### Searching crystals of space group P2/c for a target net spin moment per atom

Which of 8 crystals of space group P2/c has a net spin moment per atom of 0.51 μB, within 0.03 μB? We answer this by calculating one candidate at a time with PBE in VASP 6.6.1.

Previous calculations provide the volume per atom of all candidates, and we summarise them in the table that follows.

\begin{tabular}{lr}
\hline
candidate & volume per atom (Å³) \\
\hline
MnMoN & 11.03 \\
HfCr2Ge2 & 15.24 \\
ScCr2Si2 & 14.35 \\
VWO4 & 11.01 \\
CoNiCu2 & 11.43 \\
NiWO4 & 10.91 \\
FeWO4 & 11.28 \\
ScCr2Ge2 & 15.76 \\
\hline
\end{tabular}

For crystals of space group P2/c, earlier results indicate that the net spin moment per atom is mostly smaller when the volume per atom is larger. The next candidate is chosen with this in mind. For ScCr2Ge2, the first candidate, the net spin moment per atom is 0.00 μB. That is too low, so a crystal with a smaller volume per atom is next: CoNiCu2, with a volume per atom of 11.43 Å³. It gives 0.52 μB. That meets the target of 0.51 μB, so the search stops with this crystal.